Calculations with MACE-MPA-0 in MACE 0.3.16, made for one candidate at a time, are to find which of 14 crystals that contain manganese has a longitudinal speed of sound of 9.6 km/s, within 0.2 km/s.

From earlier calculations, the mean nearest-neighbour distances of the candidates are as follows.

```
candidate   structure  mean nearest-neighbour distance (Å)
VMn2Tl        Heusler                               2.7065
MgMn3F8          Immm                               2.0899
ZrMnF6          Fm-3m                               2.0560
MnFeNi3Pd3       P2/m                               2.6000
MnNi2Pt          Pmmm                               2.5780
MnNiPdPt         Pmmm                               2.6766
Mn2ZnNi4Ge       C2/m                               2.5177
MnFe2Co          R-3m                               2.4847
Ti2MnB6          R-3m                               1.9230
Nb2MnCrP2      Pmn2_1                               2.3935
MnCo3Si3Pb         R3                               2.3551
MnFePd           I4mm                               2.6156
MnRhP4           P2/m                               2.2611
MnAl2B6          R-3m                               1.9037
```

For crystals that contain manganese, previous results indicate that the longitudinal speed of sound is mostly lower where the mean nearest-neighbour distance is larger. The search uses this to select candidates.

For ZrMnF6, the first candidate, the calculated longitudinal speed of sound is 6.3 km/s. Since the value is too low, MnAl2B6 is chosen next for its smaller mean nearest-neighbour distance of 1.9037 Å. It yields 9.7 km/s. This crystal is therefore the one sought, and the search ends.